The task: find the strain along [111] under uniaxial stress at which MnFe2Si (Heusler) has a volume per atom of 10.398 Å³, give or take 0.010 Å³. Each trial is a PBEsol calculation run in Quantum ESPRESSO. The available settings are limited to -2, -1, 0, +1 and +2 %.

Run one is at 0 % and yields 10.514 Å³. The current value is too high, and stretching a crystal usually gives it more volume. Both together point to -2 % as the next setting. Running it gives 10.395 Å³. That is within the tolerance of the target, so no further runs are needed.